I sought the biaxial strain in the (010) plane at which the Fermi velocity of CoNiPt2 (Cmmm) reaches 3.04 ×10⁵ m/s within 0.01 ×10⁵ m/s, using PBEsol calculations in FLEUR MaX-R8.1. Calculations can be carried out only at the following settings: -1, 0, +1 and +2 %.

My first run used +2 % and gave a value of 2.91 ×10⁵ m/s. My first run, at an end of the range of settings, fell short of the target. With every remaining setting on one side of it, I continued with 0 % and obtained 3.04 ×10⁵ m/s. This meets the target: at 0 % the value is 3.04 ×10⁵ m/s, reached after two runs.